Problem: find the strain along [11-20] under uniaxial stress for which the calculated volume per atom of ReW2MoS8 (P3m1) lies within 0.030 Å³ of 16.928 Å³. Method: PBE+D3(BJ), in GPAW 26.7.0. Only the following settings are available for runs: -2.4, -1.2, 0, +1.2 and +2.4 %.

A first calculation at +2.4 % yields 17.465 Å³. Our current result is too high. We know that stretching a crystal usually gives it more volume, and this tells us to move to +1.2 %. There the value is 17.337 Å³.

The linear estimate from the last two runs is about -2.6 %. The nearest setting we can use is -2.4 %, and it yields 16.929 Å³. That is within the tolerance, and the search is complete.